The biaxial strain in the (0001) plane at which the density of Ta2GeSnC2 (P3m1) equals 9.64 g/cm³, to within 0.01 g/cm³, is found by calculations in GPAW 26.7.0 with LDA. The calculations are restricted to the settings -1, -0.5, 0, +0.5 and +1 %.

Starting at 0 % gives 9.76 g/cm³. The value so far is too high. Since stretching a crystal usually lowers its density, the next run uses +0.5 %. It gives 9.70 g/cm³. The linear estimate from the last two runs is about +1.00 %. The next run is at the nearest setting, +1 %, and gives 9.64 g/cm³. This meets the target 9.64 g/cm³ within the tolerance. The search ends, having taken three runs.